# Finding the biaxial strain in the (0001) plane that gives Co2NiRuSi8 (R3m) a chosen mean nearest-neighbour distance

The aim is to find the biaxial strain in the (0001) plane at which Co2NiRuSi8 (R3m) has a mean nearest-neighbour distance of 2.327 Å, to within 0.001 Å. Each trial setting is calculated with PBE using VASP. Runs are available at 0, +0.75, +1.5 and +2.25 % and at no other settings.

The first run, at 0 %, gives 2.317 Å. The value obtained so far is too low. Since stretching a crystal usually moves its atoms apart, the next run uses +1.5 %, which gives 2.328 Å. The result is close enough to the target of 2.327 Å, and no further runs are needed.